## Work function of ZrHfC2 (P4/mmm) as a function of thickness of a film with (110) faces

Calculations with LDA in Quantum ESPRESSO 7.5 are used to find the thickness of a film with (110) faces at which ZrHfC2 (P4/mmm) has a work function of 4.1 eV, within 0.1 eV. Only the settings 4.6, 6.9, 9.2 and 11.5 Å are available for runs.

A value of 4.3 eV results from the initial run at 9.2 Å.
The value lies above the target. To establish the direction, a further run is made at 11.5 Å, which gives 4.4 eV.
The direction of the last step was incorrect. A run on the opposite side, at 6.9 Å, gives 4.1 eV.
The tolerance is met, and the search is concluded after three runs.